Our aim is a mean nearest-neighbour distance of 2.5206 Å for Al2Cu (I4/mcm), within 0.0030 Å. The setting to vary is the pressure, and each run is a MACE-MPA-0 calculation in MACE 0.3.16. Runs can be done at 0, 2.5, 5 and 7.5 GPa, but not at any setting in between or beyond.

We start at 0 GPa and get 2.5390 Å. The value we have is too high, and we know that pressure usually brings the atoms closer together. That points us to 2.5 GPa. This run gives 2.5196 Å.

That meets the target: at 2.5 GPa the result is 2.5196 Å, after two runs in total. Interpolation between the runs places exactly 2.5206 Å at about 2.37 GPa.